Out of 8 crystals that contain indium, we want the one with a band gap of 1.33 eV, within 0.05 eV. Calculations use RPBE in VASP and treat one candidate at a time. We did not relax the structures again, since they had already been relaxed with PBE. The table lists the mean atomic mass of the candidates, which is known in advance.

```
candidate,structure,mean atomic mass (u)
Ga2InN3,I4/mmm,49.38
Sc2AlInN4,Cm,35.97
YAl6InO12,P1,27.88
AlIn2SbAs2,Imm2,88.04
GaInO3,R3m,46.51
In2Ni,I4/mcm,96.11
InCoCu,P3m1,79.10
YScInN3,I4mm,48.45
```

Previous results for crystals that contain indium indicate that the band gap is mostly smaller when the mean atomic mass is higher. That helps us choose among the candidates.

We start with GaInO3 and obtain 0.00 eV. As the value falls short of the target, the next candidate is chosen with a lower mean atomic mass. This is YAl6InO12 (27.88 u), which yields 3.54 eV. Fitting a straight line to the last two results points to a mean atomic mass of about 39.51 u. The nearest candidate left is Sc2AlInN4 with 35.97 u, and we find 1.36 eV. This crystal matches the target of 1.33 eV, and the search ends after three runs.